How the biaxial strain in the (0001) plane controls the volume per atom of Rb4TiPtBr12 (P-3m1)

We want the biaxial strain in the (0001) plane at which Rb4TiPtBr12 (P-3m1) has a volume per atom of 33.036 Å³, give or take 0.090 Å³. To find it we run PBEsol calculations with VASP 6.6.1. What we have to work with is a fixed set of settings, namely -1.6, -0.8, 0, +0.8 and +1.6 %.

First we try 0 %. That gives 32.063 Å³. The value so far is too low, and since stretching a crystal usually gives it more volume, the next setting to try is +0.8 %, which gives 32.514 Å³. A straight line through the last two runs reaches the target at about +1.73 %. The nearest setting we can use is +1.6 %, and it gives 32.977 Å³. That is close enough, and with three runs made the search is finished.